**Finding the biaxial strain in the (010) plane that gives AlGa4P5 (Imm2) a chosen band gap**

At which biaxial strain in the (010) plane does the band gap of AlGa4P5 (Imm2) reach 1.40 eV, to within 0.01 eV? Calculations with PBEsol in GPAW 26.7.0 answer the question. Before these calculations, the crystal structures were relaxed with PBE. The available runs cover -1.5, -1, -0.5 and 0 % and nothing in between.

A first run at 0 % returns 1.53 eV. The search began at one boundary of the settings, where the value proved too high. Moving to the only side left, it tries -0.5 % and finds 1.49 eV. Treating the change between the last two runs as linear, we expect the target near -1.62 %. The run at -1.5 %, the nearest available, gives 1.30 eV. A linear estimate based on the last two runs lands at about -0.97 %, so the next run uses -1 %, the nearest available setting. It gives 1.40 eV. The value meets the target of 1.40 eV within the tolerance. The search is complete after four runs.